Selecting from crystals that contain lead by mean nearest-neighbour distance

Among 9 crystals that contain lead, one with a mean nearest-neighbour distance of 2.5632 Å (tolerance 0.0300 Å) is sought. The mean nearest-neighbour distance is calculated candidate by candidate using SevenNet-l3i5 in SevenNet.

The mean atomic mass of each candidate is already known and is listed below.

| candidate | mean atomic mass (u) |
|---|---|
| Zn2Pb2Se3S (Pm) | 101.77 |
| GeSnPbC (P3m1) | 102.64 |
| SrTi2PbO6 (Pmn2_1) | 48.65 |
| NbPb2BiO6 (P4/mmm) | 81.23 |
| Pb2OF2 (Cmmm) | 93.68 |
| HfPbO3 (Cm) | 86.74 |
| ZnPb5Se2S4 (C2/m) | 115.63 |
| Ir6GePb (P-6m2) | 179.14 |
| Zn2GePbO6 (R3) | 50.66 |

The choice is guided by earlier results for crystals that contain lead: in these, the mean nearest-neighbour distance is mostly larger where the mean atomic mass is higher.

The search starts with Ir6GePb, which gives 2.7277 Å. As the result is too high, the search moves to a lower mean atomic mass, choosing ZnPb5Se2S4 (115.63 u). This gives 2.7109 Å. Too high, so Pb2OF2 is chosen next for its lower mean atomic mass of 93.68 u. Its result is 2.5020 Å. On a linear estimate, the target corresponds to a mean atomic mass near 100.11 u. Among the remaining crystals Zn2Pb2Se3S is closest, at 101.77 u, and its result is 2.5497 Å. With this result the crystal sought has been found, and the search ends.